One of 12 crystals of three elements is wanted whose Young's modulus is 36 GPa within 8 GPa. The Young's modulus comes from PET-MAD-S 1.6+D3(BJ) runs in UPET 0.3.1, one crystal per run.

The candidates and their mean nearest-neighbour distances, as obtained in earlier calculations:

| candidate | structure | mean nearest-neighbour distance (Å) |
|---|---|---|
| MgSnO3 | R-3 | 2.03 |
| ScInO3 | R32 | 2.09 |
| Sn4Se5S3 | P3m1 | 2.64 |
| LiBiI4 | Imma | 3.01 |
| Ga2TeSe | R3m | 2.50 |
| ZrSiC2 | R3m | 1.97 |
| Mg4HgTe5 | Imm2 | 2.78 |
| Hg3SeS2 | R3 | 2.57 |
| Al4SbAs3 | P-43m | 2.49 |
| Al2SbP | R3m | 2.45 |
| Al2SiO5 | P-1 | 1.71 |
| GePbC2 | P3m1 | 2.05 |

Guide for the choice: in earlier results for crystals of three elements, the Young's modulus was mostly lower where the mean nearest-neighbour distance was larger.

We start with GePbC2 and obtain 198 GPa.

Too high, so next comes a crystal with a larger mean nearest-neighbour distance: Mg4HgTe5, at 2.78 Å. It gives 33 GPa.

This is the crystal that was looked for. Total: two runs.